Our aim was to find a candidate among 9 crystals that contain gallium with a minimum direct gap within 0.10 eV of 1.57 eV. The calculations were done one crystal at a time in VASP 6.6.1 with HSE03. The geometries were relaxed first, using PBE, and then kept fixed for these calculations.

We already have the mean atomic mass for all candidates. It is given in the following table.

| candidate | structure | mean atomic mass (u) |
|---|---|---|
| GaAlP2 | Pmn2_1 | 39.7 |
| Ga2O3 | R-3c | 37.5 |
| ScAl2Ga3N6 | P3m1 | 32.7 |
| GaAs | zinc blende | 72.3 |
| GaAlSb2 | Pmn2_1 | 85.1 |
| GaAlAs2 | Pmn2_1 | 61.6 |
| AlGa2SbP2 | P3m1 | 58.4 |
| ScGa2InO6 | R3 | 39.5 |
| GaAlN2 | Pmn2_1 | 31.2 |

Earlier results for crystals that contain gallium show that those with a higher mean atomic mass mostly have a smaller minimum direct gap. We used this to guide which candidate to try.

1. First we calculated GaAlP2: 2.15 eV.
2. The value is above the target, so we picked GaAlAs2, which has a higher mean atomic mass (61.6 u). Its result is 1.63 eV.

This matches 1.57 eV within the tolerance, so the search is over.